Mean nearest-neighbour distance of GaIn4Sb5 (Imm2) as a function of strain along [001] under uniaxial stress

We asked at which strain along [001] under uniaxial stress the mean nearest-neighbour distance of GaIn4Sb5 (Imm2) reaches 2.7640 Å, to within 0.0007 Å, and answered this with r2SCAN calculations in VASP. The setting can take only the values -2.4, -1.2, 0, +1.2 and +2.4 %, and no other values were available for the calculations.

The search begins at 0 %, with a result of 2.7675 Å. Our value is too high. We know that stretching a crystal usually moves its atoms apart, so the next setting to try is -1.2 %, and it yields 2.7642 Å. This is within the tolerance of the target, and the search ends here.